**Biaxial strain in the (11-20) plane as a control of the volume per atom in ZrBeSi (P6_3/mmc)**

This section locates, by PET-MAD-S 1.6 calculations in UPET 0.3.1, the biaxial strain in the (11-20) plane for which the volume per atom of ZrBeSi (P6_3/mmc) equals 14.31 Å³ within 0.03 Å³. Calculations are available only at -3, -2, -1 and 0 %.

The calculation at 0 %, the starting point, gives 14.52 Å³.

The value so far is too high. Since stretching a crystal usually gives it more volume, the next run used −1 %, which gave 14.31 Å³.

With this, the search for 14.31 Å³ is complete after two runs.